### Searching crystals of two elements for a wanted volume per atom

This search covers 11 crystals of two elements. The target is a volume per atom of 13.2 Å³, within 0.2 Å³. We run EAM in LAMMPS for one candidate at a time. The mean atomic mass of each candidate is already known. It is listed below.

```
candidate,mean atomic mass (u)
CuAu2 (I4/mmm),152
NiCu7 (Cmmm),63
NiCu5 (P2/m),63
FeCo9 (P-6m2),59
NiPd (Imma),83
Ni3Pt5 (Cmm2),144
Al4Pt (I4/mmm),61
TaAg5 (C2/m),120
AgAu4 (P-1),179
Cu5W (P6_322),84
TiAu (P-3m1),122
```

Among crystals of two elements, the volume per atom is mostly larger where the mean atomic mass is higher. This is known from earlier results. We choose candidates with it in mind.

1. For CuAu2, the first candidate, the volume per atom is 15.3 Å³.
2. The result is too high, so we go to a lower mean atomic mass. The next candidate is TaAg5 (mean atomic mass 120 u). We get 17.3 Å³.
3. TaAg5 gives a result further from the target. This contradicts the rule of thumb. Other things besides the mean atomic mass matter. We keep searching. Being above the target, this result points to a lower mean atomic mass. FeCo9, with 59 u, was therefore calculated next and gives 11.2 Å³.
4. We draw a straight line through the last two results. It points to a mean atomic mass of about 79 u. The closest remaining crystal is NiPd (83 u). Its result is 13.2 Å³.

So this crystal is the one we wanted. We stop.